Which of the films with (110) faces has the wanted minimum direct gap

This record follows a search through 11 films with (110) faces for a minimum direct gap of 5.161 eV, within 0.200 eV. Each candidate is calculated in turn with r2SCAN+rVV10, using the unnamed code. The table below lists the mean nearest-neighbour distance of each candidate, taken from earlier calculations.

| candidate | crystal structure | film | mean nearest-neighbour distance (Å) |
|---|---|---|---|
| Cs2PtBr4F2(110) | – | 8 Å, F at the surface | 2.472 |
| YPtSb(110) | half-Heusler | 4.6 Å | 2.678 |
| Cs2PtBr6(110) | – | 8 Å, Br at the surface | 2.746 |
| Ba2YNbO6(110) | Fm-3m | 12.0 Å | 2.152 |
| LuVO4(110) | I4_1/amd | 7.5 Å | 1.791 |
| SiGeO4(110) | I4_1md | 4.3 Å | 1.731 |
| TiNiGe(110) | half-Heusler | 7.9 Å | 2.359 |
| ScInN2(110) | P4/mmm | 11.4 Å | 2.239 |
| Y2Si2O7(110) | C2/m | 10.7 Å | 1.731 |
| YPO4(110) | I4_1/amd | 7.3 Å | 1.665 |
| Pb7SeS6(110) | C2/m | 8.3 Å | 2.711 |

We rely on a trend seen in earlier results for films with (110) faces. Those with a larger mean nearest-neighbour distance mostly have a smaller minimum direct gap. We start with ScInN2(110). Its minimum direct gap is 0.981 eV. Too low. Moving to a smaller mean nearest-neighbour distance, the search takes YPO4(110), at 1.665 Å, which returns 5.243 eV. This is the crystal we were looking for, and the search ends here.